## Si5Sn (P3m1): biaxial strain in the (0001) plane for a specified strain normal to the plane

At which biaxial strain in the (0001) plane does Si5Sn (P3m1) have a strain normal to the plane of -0.5 %, within 0.1 %? This is determined with LDA calculations in GPAW 26.7.0. The available settings are limited to -1, -0.5, +0.5 and +1 %. No other values can be run.

The first run, at -0.5 %, gives 0.2 %.

A crystal that is stretched in a plane usually gets thinner across it. As the value is too high, +0.5 % is the next setting to try. It gives -0.2 %.

From a straight line through the last two points, the target lies near +1.25 %. At +1 %, the nearest setting, the result is -0.5 %.

This is close enough to -0.5 %. The search is complete.